Search over pressure for MgCdS2 (P3m1). Goal: lattice parameter a 4.031 Å ± 0.006 Å. Each run uses LDA in the unnamed plane-wave code. The available settings are limited to 0, 2, 4 and 8 GPa.

Run 1 at 8 GPa yields 3.901 Å.
Pressure usually shortens the lattice parameters. With the value too low, the next run uses 2 GPa and gives 3.991 Å.
From a straight line through the two latest results, the target is expected near −0.7 GPa. At 0 GPa, the nearest setting available, the result is 4.029 Å.
This meets the target of 4.031 Å within tolerance, so no further runs are needed.